Finding the strain along [110] under uniaxial stress that gives SrSnO3 (I4/mcm) a chosen mean nearest-neighbour distance

Which strain along [110] under uniaxial stress gives SrSnO3 (I4/mcm) a mean nearest-neighbour distance of 2.1552 Å, within 0.0010 Å? We find out by calculation with rigid-ion Morse in LAMMPS. Runs are available only at -3.6, -2.4, -1.2 and 0 %.

The starting point is 0 %. There the value is 2.1725 Å.

So far the value is too high. We know that stretching a crystal usually moves its atoms apart. The search therefore moves to -2.4 %. The result is 2.1549 Å. That result is close enough to the target of 2.1552 Å. The search stops here.